The question is at which share of B replaced by Ga the lattice parameter a of CsBSe3 (P2_1/c) reaches 7.908 Å, within 0.010 Å. Calculations with SevenNet-0 in SevenNet answer it. No settings other than 0, 25, 50, 75 and 100 % were accessible to the calculations.

The initial run at 100 % yields 8.151 Å.

The value from the first run, made at an extreme setting, exceeds the target. With the search thus confined to one side, 75 % follows and gives 8.028 Å.

A straight line through the last two runs reaches the target at about 51 %. The nearest available setting, 50 %, gives 7.936 Å.

The last step went the right way but not far enough, so the next run is at 25 %. It gives 7.864 Å.

The target of 7.908 Å lies between the results for the neighbouring settings 25 % and 50 %, yet neither comes within the tolerance. The closer is 50 %, with 7.936 Å, and a straight line between the two results reaches the target at about 40 %.